The task is to determine the biaxial strain in the (100) plane that brings the mean nearest-neighbour distance of Si2GeN4 (P2_1/m) to 1.7570 Å within 0.0005 Å. All runs use PET-OMat-S in UPET. Only the settings -0.5, 0, +0.5 and +1 % can be run.

At +0.5 %, the first result is 1.7599 Å.

Stretching a crystal usually moves its atoms apart. With the value too high, this points to -0.5 % as the next setting. Result: 1.7536 Å.

Drawing a straight line through the last two points puts the target near +0.04 %. The run at 0 %, the closest available setting, gives 1.7570 Å.

The result meets the target of 1.7570 Å within tolerance. The search ends after three runs.